Lattice parameter a of ZnO (zinc blende) as a function of share of Zn replaced by Mg

Problem: at which share of Zn replaced by Mg does the lattice parameter a of ZnO (zinc blende) reach 4.6102 Å, within 0.0002 Å? Calculations with PBE in the unnamed code answer this. Admissible settings: 0, 25, 50 and 75 %. No intermediate values can be computed.

At 75 %, the first run yields 4.6098 Å. The first run lies at a limit of the range, and its result is too low. Only one direction is left. The run at 50 % gives 4.6103 Å. The tolerance is met, so no further run is needed. Interpolation places exactly 4.6102 Å at roughly 55.0 %.